# Finding the biaxial strain in the (0001) plane that gave Ba2BiSbO6 (R-3) a set median optical transition energy

The question was at which biaxial strain in the (0001) plane the median optical transition energy of Ba2BiSbO6 (R-3) came to 8.94 eV, within 0.01 eV. This was answered by HSE06 calculations in VASP. The runs were limited to -1, -0.5, 0, +0.5 and +1 %. No other settings were possible.

The first run, at 0 %, gave 9.06 eV.
Too high. With only one point the direction was not known, so a second run followed at +1 %, giving 8.93 eV.
The search ended here, since the result was inside the tolerance. Total: two runs.